### CoPd (R-3m): determination of the pressure required for a specified change in volume per atom

This memo sets out a search for the pressure giving CoPd (R-3m) a change in volume per atom of −0.875 % within 0.100 %, using SevenNet-0 calculations in SevenNet. Only the settings 1.5, 3, 4.5 and 6 GPa are available for calculation.

At 4.5 GPa the result is −2.515 %. That is too low. To establish the direction, a second run at 3 GPa was made, giving −1.728 %.

On a linear estimate the target lies at roughly 1.4 GPa, so the next run was at 1.5 GPa. It gives −0.889 %. That is within tolerance. The required setting is 1.5 GPa, giving −0.889 % against a target of −0.875 %, found in three runs.